This section determines the pressure at which the maximum atomic spin moment of Al2CoCu (P4/mmm) reaches 0.287 μB, within 0.010 μB. The answer is obtained from PBEsol calculations in Quantum ESPRESSO. The crystal structures had been relaxed beforehand with PBE. The available runs are restricted to the settings 0, 2, 4 and 8 GPa.

The search starts at 0 GPa, where the result is 0.369 μB. Because the initial run was made at the extreme setting and its value was too high, the search could continue in one direction only. At 2 GPa the value is 0.330 μB. From the last two runs, a linear estimate puts the target at approximately 4.2 GPa. The next run is therefore at 4 GPa, the nearest setting available, and gives 0.284 μB. This meets the target within the tolerance, and the search is concluded.